### Search of crystals with the spinel structure that contain oxygen for a crystal of given minimum direct gap

I search 11 crystals with the spinel structure that contain oxygen for a minimum direct gap of 2.60 eV ± 0.20 eV, calculating one candidate after another with PBEsol in GPAW 26.7.0. Earlier calculations supply the following volumes per atom for the candidates.

| candidate | volume per atom (Å³) |
|---|---|
| Cd2SnO4 | 13.8 |
| Zn2SiO4 | 9.7 |
| Mg2GeO4 | 10.2 |
| Mg2SnO4 | 11.3 |
| MgIn2O4 | 12.8 |
| ZnAl2O4 | 9.5 |
| MgSc2O4 | 11.9 |
| Mg2SiO4 | 9.5 |
| ZnGa2O4 | 10.6 |
| Al2CoO4 | 9.5 |
| MgAl2O4 | 9.6 |

Among crystals with the spinel structure that contain oxygen, a larger volume per atom has mostly gone with a smaller minimum direct gap in earlier results. This guides which candidate I try next. My first run is for ZnAl2O4. The minimum direct gap is 3.93 eV. The result is above the target. Next is ZnGa2O4, whose volume per atom is larger at 10.6 Å³. It gives 2.50 eV. ZnGa2O4 gives 2.50 eV, close enough to 2.60 eV. That took two runs in all.